At which pressure does the density of Si2GeSnO8 (P3) reach 3.048 g/cm³, within 0.020 g/cm³? Calculations with PBE in VASP 6.6.1 answer this. We can compute the crystal only at 0, 2, 4, 6 and 8 GPa.

The search opens at 0 GPa with a result of 2.772 g/cm³. The value so far is too low. Since pressure raises the density, the next run moves to 4 GPa, which gives 3.040 g/cm³. The value falls inside the tolerance around the target, which ends the search after two runs.